### Notes on biaxial strain in the (010) plane and the target volume per atom of NbW2MoS8 (Pmm2)

Goal for NbW2MoS8 (Pmm2): find the biaxial strain in the (010) plane that gives a volume per atom of 17.002 Å³, to within 0.060 Å³. Runs are done in the unnamed code at the PBE+D3(BJ) level. The available settings are -2, -1, 0, +1 and +2 %, and no others can be run.

Starting at 0 %, the calculation gives 17.639 Å³. Current value too high. As stretching a crystal usually gives it more volume, -2 % is the setting to try now. It gives 17.040 Å³. That is within the tolerance of the target, so the search stops here.